The search concerns Rb2SeI3Cl3 (R3m) and asks which pressure brings its band gap to 0.72 eV, within 0.04 eV. The answer is obtained from PBEsol calculations in GPAW. Calculations are available only at 0, 2, 4 and 6 GPa.

The first run, at 0 GPa, gives 1.25 eV. A value that is too high at the very edge of the range leaves only one direction open. Accordingly, 4 GPa is tried next, with a result of 0.70 eV. This satisfies the tolerance. The search therefore ends, having required two runs in total. If interpolated between the runs, a value of exactly 0.72 eV is obtained at approximately 3.85 GPa.